From 12 crystals of space group C2/m, a crystal with a band gap of 2.29 eV, within 0.09 eV, is to be found. Candidates are calculated singly with LDA in VASP.

From previous calculations, the mean nearest-neighbour distance is available for each candidate. These values are given below.

```json
[
  {"candidate": "HfGe3O8", "mean nearest-neighbour distance (Å)": 1.90},
  {"candidate": "HfSn3O8", "mean nearest-neighbour distance (Å)": 2.05},
  {"candidate": "SiGePb2O8", "mean nearest-neighbour distance (Å)": 1.87},
  {"candidate": "Ni5Pd2", "mean nearest-neighbour distance (Å)": 2.42},
  {"candidate": "Al4Ni", "mean nearest-neighbour distance (Å)": 2.49},
  {"candidate": "Ba2TaBiO6", "mean nearest-neighbour distance (Å)": 2.15},
  {"candidate": "ScAlInN3", "mean nearest-neighbour distance (Å)": 2.08},
  {"candidate": "HfSi3O8", "mean nearest-neighbour distance (Å)": 1.80},
  {"candidate": "TiNbAl6", "mean nearest-neighbour distance (Å)": 2.67},
  {"candidate": "ZrHf2Se2S4", "mean nearest-neighbour distance (Å)": 2.54},
  {"candidate": "Ge5Sn2Se7", "mean nearest-neighbour distance (Å)": 2.74},
  {"candidate": "Co3Pd4", "mean nearest-neighbour distance (Å)": 2.50}
]
```

Earlier results for crystals of space group C2/m show that those with a larger mean nearest-neighbour distance mostly have a smaller band gap. This is used to guide the choice of candidates.

The first candidate is Ge5Sn2Se7, with a band gap of 0.00 eV.

Since the value is too low, Ba2TaBiO6 is calculated next for its smaller mean nearest-neighbour distance of 2.15 Å. The result is 2.23 eV.

With two runs made in total, this crystal is identified as the one sought.